Adjustment of strain along [010] under uniaxial stress to set the transverse strain of Cd4TeSe2S (Pm)

Calculations with PBE in VASP 6.6.1 were used to find the strain along [010] under uniaxial stress giving Cd4TeSe2S (Pm) a transverse strain of -0.54 %, within 0.05 %. Only the settings -1.5, -0.75, +0.75 and +1.5 % were available for the runs.

At -0.75 %, the first run gave 0.25 %.

The result up to this point was too high, and a crystal that is stretched in one direction usually shrinks across it. The search therefore went on with +0.75 %, which gave -0.26 %.

The last two runs, joined by a straight line, met the target near +1.57 %. The next run used +1.5 %, as near as was available, and gave -0.52 %.

This was within the tolerance, and the search ended after three runs.